### Which of the crystals of three elements meets a formation energy target

The search covers 15 crystals of three elements. Sought: a formation energy of -0.62 eV/atom within 0.09 eV/atom, calculated with SevenNet-l3i5 in SevenNet, one candidate per run.

Each candidate's mean atomic mass is already available:

```
candidate         mean atomic mass (u)
ZrCrN2 (P4/mmm)                     43
TiCo4Mo (P-6m2)                     63
VSiGe (F222)                        51
CdSnAs2 (I-42d)                     95
Ba5Se4O (I4/mmm)                   102
Y2AuO4 (I4/mmm)                     63
TiSnO4 (I4_1/a)                     38
HfTiO4 (Pmn2_1)                     48
BaMg2Bi2 (P-3m1)                   121
CdSnSb2 (R3m)                      119
CdGeAs2 (Aem2)                      84
NiPtAs4 (P2_1/c)                    92
TiMoN (Imma)                        53
Mg2HgO3 (Immm)                      50
Zn5TeSe4 (I-4m2)                    77
```

Earlier results for crystals of three elements show that a higher mean atomic mass mostly goes with a higher formation energy. This guides the choice of the next candidate.

The first candidate, TiSnO4, gives -2.20 eV/atom.

Being below the target, this result points to a crystal with a higher mean atomic mass. CdGeAs2, whose mean atomic mass is 84 u, gives -0.07 eV/atom.

From a linear estimate the target lies at a mean atomic mass of about 72 u. Zn5TeSe4, with 77 u, comes nearest of those left and gives -0.66 eV/atom.

That matches the target within tolerance. The search ends with this crystal.